Exercise: finding a wanted mean nearest-neighbour distance among crystals of space group P-3m1

There are 10 candidates, all of them crystals of space group P-3m1. We want one with a mean nearest-neighbour distance of 1.6451 Å, accurate to 0.0400 Å. The calculations use r2SCAN, run in VASP 6.6.1. The following table lists the mean atomic mass of each candidate, which is known beforehand.

```
candidate   mean atomic mass (u)
AlGaCu2O4                     36
CoAgSn2                      101
SiC2                          17
Ba6Na2PN                      91
InBP2                         47
BaMg2As2                      67
SrCu2As2                      73
Al3Ni2                        40
Sc2GaInSe6                    75
CaMn2Sb2                      79
```

For crystals of space group P-3m1, earlier results link the mean atomic mass to the mean nearest-neighbour distance. A higher mean atomic mass mostly comes with a larger mean nearest-neighbour distance. The search follows this trend.

The search begins with CoAgSn2, which gives 2.6176 Å. Too high. Next comes Al3Ni2, with a lower mean atomic mass of 40 u. It yields 2.4205 Å. We are above the target. We therefore move to a lower mean atomic mass. The candidate SiC2 has 17 u and gives 1.6363 Å. That is close enough to 1.6451 Å. This crystal is our answer.